## The transverse speed of sound as a criterion for choosing among crystals of two elements

Among 10 crystals of two elements, one with a transverse speed of sound of 1.96 km/s, within 0.06 km/s, is wanted. Calculations with MACE-MPA-0 in MACE 0.3.16 treat one candidate at a time.

The mean nearest-neighbour distance of each candidate has been calculated before. The table that follows reports these results.

| candidate | mean nearest-neighbour distance (Å) |
|---|---|
| Al7Ni (C2/m) | 2.679 |
| Si3Sn (R-3m) | 2.452 |
| LaGa3 (Cu3Au type) | 3.161 |
| GeC3 (P-4m2) | 1.720 |
| MgCd (P4/mmm) | 3.082 |
| Pd2Pt3 (C2/m) | 2.787 |
| NiSn2 (P-3m1) | 2.621 |
| InPd5 (P-62m) | 2.829 |
| Cu4Pt (R-3m) | 2.567 |
| NiAg (R-3m) | 2.735 |

Among crystals of two elements, a larger mean nearest-neighbour distance has in earlier results mostly gone together with a lower transverse speed of sound. The search draws on this tendency.

1. The search starts with Cu4Pt. The result is 2.28 km/s.
2. Since the value is too high, the next candidate should have a larger mean nearest-neighbour distance. For Al7Ni (2.679 Å), the result is 2.84 km/s.
3. The result for Al7Ni moved away from the target, against the rule of thumb. The mean nearest-neighbour distance is evidently not all that counts. The search continues. The next candidate, MgCd, has a larger mean nearest-neighbour distance of 3.082 Å, since the last result was too high. It gives 1.47 km/s.
4. The last two results define a straight line. It reaches the target at a mean nearest-neighbour distance of roughly 2.938 Å, so InPd5, at 2.829 Å, is next. Its value is 1.98 km/s.

This meets the target of 1.96 km/s within the tolerance. The crystal sought has been found after four runs.